Among 13 crystals that contain gallium, a crystal with a shear modulus of 47 GPa, within 3 GPa, is sought. Each shear modulus comes from a PET-OMAD-S calculation in UPET 0.3.1, done one candidate after another. The table below lists the volume per atom of each candidate, taken from earlier calculations.

| candidate | structure | volume per atom (Å³) |
|---|---|---|
| Ga2In4Sb5P | P3m1 | 30.924 |
| AlGaCo2 | Heusler | 11.332 |
| Ca3Ga3GeSn2H3 | R3 | 18.628 |
| Ga2InSb3 | P3m1 | 30.524 |
| GaCd3Pt2 | Pn-3m | 20.365 |
| AlGaInAs3 | Imm2 | 24.534 |
| Ga7Sb4As3 | R3m | 25.998 |
| ScTaGa2Si2 | C2 | 15.927 |
| GaAgTeSe | P3m1 | 22.062 |
| Sc4AlGa2InN8 | P2/m | 10.685 |
| YAlGaN3 | P1 | 12.724 |
| Y6GaPbB2 | P4/mmm | 24.288 |
| GaCuTeS | I2_12_12_1 | 22.302 |

In earlier results for crystals that contain gallium, crystals with a larger volume per atom mostly show a lower shear modulus, and the candidates are chosen accordingly. The search begins with GaCuTeS, which gives 28 GPa. Too low. Next comes Ca3Ga3GeSn2H3, whose volume per atom is smaller at 18.628 Å³, and it gives 27 GPa. Contrary to the rule of thumb, the value for Ca3Ga3GeSn2H3 is further from the target, so more than volume per atom matters. The search proceeds. Since the result is too low, YAlGaN3 is chosen for its smaller volume per atom (12.724 Å³). It gives 68 GPa. The last two results, joined by a straight line, suggest a volume per atom near 15.748 Å³. Next is ScTaGa2Si2 (15.927 Å³), the closest remaining, with 46 GPa. This matches the target of 47 GPa within the tolerance, and after four runs the crystal sought has been found.